At which biaxial strain in the (110) plane does the mean nearest-neighbour distance of SnTe (rock salt) reach 3.1492 Å, within 0.0020 Å? Calculations with PBEsol in GPAW answer the question. Calculations are available only at -2, -1, 0, +1 and +2 %.

A first run at 0 % yields 3.1378 Å. The value found up to this point is too low. Stretching a crystal usually moves its atoms apart, so the search moves to +1 %, where the result is 3.1428 Å. The last two runs, joined by a straight line, point to about +2.3 %. The nearest setting on offer is +2 %. It gives 3.1486 Å. The result is within the tolerance, and with that the search is complete after three runs.